Which of 14 films with (11-20) faces that contain oxygen has an ionisation energy of 6.6 eV, within 0.1 eV? Candidates were calculated one at a time with r2SCAN in the unnamed plane-wave code.

The table below lists the band gap of each candidate, taken from earlier calculations.

| candidate | crystal structure | film | band gap (eV) |
|---|---|---|---|
| NaTaO3(11-20) | R3c | 8.2 Å | 3.396 |
| MgZn3O4(11-20) | R3m | 4.8 Å | 2.192 |
| CoAgO2(11-20) | R-3m | 7.1 Å | 0.284 |
| LiNbO2(11-20) | P6_3/mmc | 7.2 Å | 0.546 |
| TiO2(11-20) | P6_222 | 6.7 Å | 3.162 |
| Al2O3(11-20) | R3m | 6.0 Å | 4.829 |
| CdHClO(11-20) | P6_3mc | 5.5 Å | 3.486 |
| La2MgHfO6(11-20) | R-3 | 11.4 Å | 4.310 |
| MgCd2O3(11-20) | P3m1 | 7.0 Å | 1.461 |
| ScAlMgO4(11-20) | R3m | 8.2 Å | 4.296 |
| LuGaO3(11-20) | R3c | 8.1 Å | 3.097 |
| Ga2CO(11-20) | R3m | 6.6 Å | 0.313 |
| ScInCu2O4(11-20) | P-3m1 | 6.5 Å | 0.836 |
| KClO3(11-20) | R3m | 14.3 Å | 5.707 |

Previous results for films with (11-20) faces that contain oxygen indicated that the ionisation energy mostly rose with the band gap, those with a larger band gap having a higher ionisation energy. The search followed this.

ScAlMgO4(11-20) came first and gave an ionisation energy of 5.9 eV. The value was below the target. A larger band gap was needed, and KClO3(11-20), at 5.707 eV, gave 6.6 eV. Its result matched 6.6 eV within the tolerance, which made it the crystal looked for.